This memo describes a search among 9 crystals of space group I-42m for a crystal whose formation energy is -2.7696 eV/atom, within 0.0800 eV/atom. Each candidate is calculated in turn with PBE in ABINIT 10.8.3. The table below lists the volume per atom of every candidate, taken from earlier calculations.

```
candidate   volume per atom (Å³)
TiAl2PbO6                  10.39
Zr2HfTiSe8                 23.98
Zr2HfTiS8                  20.58
Zr2HfTiO8                  11.25
BaTiAl2O6                  10.87
SrTi2PbO6                  12.31
CaTiAl2O6                   9.74
ZnIn2Se4                   28.45
ZrHf2SnO8                  11.54
```

For crystals of space group I-42m, earlier results indicate that the formation energy is mostly higher where the volume per atom is larger. The choice of candidates follows this trend.

A first calculation for BaTiAl2O6 gives a formation energy of -2.6597 eV/atom.

This is too high, so the next candidate has a smaller volume per atom: TiAl2PbO6, whose volume per atom is 10.39 Å³. It gives -2.3229 eV/atom.

For TiAl2PbO6, the value moved away from the target rather than toward it. The volume per atom is therefore not all that counts, and the search goes on. Since the value is too high, the next choice is CaTiAl2O6, with a smaller volume per atom of 9.74 Å³. The result is -2.8109 eV/atom.

This meets the target: CaTiAl2O6 gives -2.8109 eV/atom. In total, three runs were needed.